## On the biaxial strain in the (001) plane required for a prescribed density of RuO2 (rutile)

At which biaxial strain in the (001) plane does the density of RuO2 (rutile) attain 7.07 g/cm³, within a tolerance of 0.01 g/cm³? This question is addressed by LDA calculations in VASP 6.6.1. The set of settings at which runs were possible comprises 0, +1, +2 and +3 % and no others.

We begin at +1 %, which gives 7.22 g/cm³. The value obtained so far is too high. Since stretching a crystal usually lowers its density, the next run used +3 %, which gave 7.07 g/cm³. The result agrees with the target of 7.07 g/cm³ within the tolerance, which concludes the search.